Question: which of the 13 crystals of space group R3m that contain platinum has a maximum atomic spin moment of 1.74 μB, within 0.10 μB? I calculate the maximum atomic spin moment with PBE in VASP 6.6.1, one candidate at a time. I collect the density of states near the Fermi level of each candidate from earlier calculations in the table below.

| candidate | DOS within 0.2 eV of the Fermi level (states/eV per atom) |
|---|---|
| VCrCd2Pt2 | 1.06 |
| FeNi2Pt | 1.21 |
| Co3Cu2Pt3 | 0.78 |
| Ni2PdPt | 1.52 |
| CoNi2Pt | 1.31 |
| Fe2Co3Pt3 | 1.06 |
| Co2Cu2Pt | 1.00 |
| CrCd2FePt2 | 0.79 |
| Co3Ni2Pt3 | 1.23 |
| CrCd2NiPt2 | 1.01 |
| MnCrCd2Pt2 | 0.59 |
| Ni2Pd2Pt3 | 1.62 |
| Fe3Ni3Pt | 0.97 |

My choice follows earlier results for crystals of space group R3m that contain platinum, in which a higher density of states near the Fermi level mostly came with a smaller maximum atomic spin moment.

First candidate: Co3Cu2Pt3. Its maximum atomic spin moment comes out as 1.96 μB.

Since the value is too high, I pick CrCd2FePt2, whose density of states near the Fermi level is higher at 0.79 states/eV per atom. Result: 3.54 μB.

CrCd2FePt2 does not follow the guide: its result is further off. So density of states near the Fermi level is not the only thing that matters, and I continue. Since the value is too high, I pick CoNi2Pt, whose density of states near the Fermi level is higher at 1.31 states/eV per atom. Result: 1.83 μB.

This is the crystal I was looking for, and the search ends after three runs.